## Selecting by transverse speed of sound among crystals of space group R3c

I sought, among 15 crystals of space group R3c, a crystal with a transverse speed of sound of 3.53 km/s within 0.09 km/s. The transverse speed of sound was computed with r2SCAN in the unnamed plane-wave code, one candidate at a time. I begin with the volume per atom of the candidates, known from earlier calculations and given in the table below.

| candidate | volume per atom (Å³) |
|---|---|
| ScGaO3 | 10.602 |
| MgSiO3 | 8.362 |
| GaInO3 | 10.991 |
| ZrCdO3 | 12.989 |
| ScInO3 | 12.228 |
| NaTaO3 | 11.833 |
| LiTaO3 | 10.511 |
| NaNbO3 | 11.970 |
| GaInS3 | 20.203 |
| LuGaO3 | 11.156 |
| NaBiO3 | 13.163 |
| AlGaO3 | 9.039 |
| ScAlO3 | 9.757 |
| ZnSnO3 | 11.239 |
| GdGaO3 | 11.195 |

In earlier results for crystals of space group R3c, the volume per atom and the transverse speed of sound have mostly moved in opposite directions, a larger volume per atom going with a lower transverse speed of sound. I follow this trend in picking the next candidate.

For ScGaO3, the first candidate, I obtain 4.05 km/s. As the value is too high, I went on to NaTaO3, whose volume per atom of 11.833 Å³ is larger. The calculation gives 3.38 km/s. From the last two results, a linear estimate gives a volume per atom of about 11.557 Å³ for the target. The candidate left with the closest volume per atom is ZnSnO3 (11.239 Å³), and it gives 3.50 km/s. ZnSnO3 meets the target of 3.53 km/s with 3.50 km/s, after three runs.